Screening crystals that contain palladium for a target heat capacity at 300 K

To find a crystal among 17 crystals that contain palladium whose heat capacity at 300 K equals 23.28 J/(K·mol of atoms) within 0.08 J/(K·mol of atoms), we calculated the heat capacity at 300 K candidate by candidate using PBEsol in VASP.

Values of the mean nearest-neighbour distance for all candidates are available from earlier calculations and are listed below.

```
candidate     structure  mean nearest-neighbour distance (Å)
MgPdSb     half-Heusler                                 2.71
CaPd2       cubic Laves                                 2.84
SrPd5            P6/mmm                                 2.74
TiPdGe     half-Heusler                                 2.55
LiPd2Ge         Heusler                                 2.59
LiHfPd2         Heusler                                 2.73
PdRh             P4/mmm                                 2.70
Pd3Pb        Cu3Au type                                 2.86
PdS            P4_2/mmc                                 2.31
Pd6SnPb           Fm-3m                                 2.83
MgPd          CsCl type                                 2.72
Li2PdSb           F-43m                                 2.72
Pd3Pt        Cu3Au type                                 2.74
VPd2               Immm                                 2.66
LuPdSb     half-Heusler                                 2.79
Ca2CdPd2           Immm                                 2.81
MgPdBi     half-Heusler                                 2.78
```

Since earlier results for crystals that contain palladium show that a higher heat capacity at 300 K is mostly found where the mean nearest-neighbour distance is larger, the search was directed accordingly. We began with LiPd2Ge, for which the calculation yields 23.69 J/(K·mol of atoms). The value exceeds the target, and we therefore selected TiPdGe, whose mean nearest-neighbour distance of 2.55 Å is smaller. Its calculation gives 23.35 J/(K·mol of atoms). This crystal is therefore the one sought, and the search ended after two runs.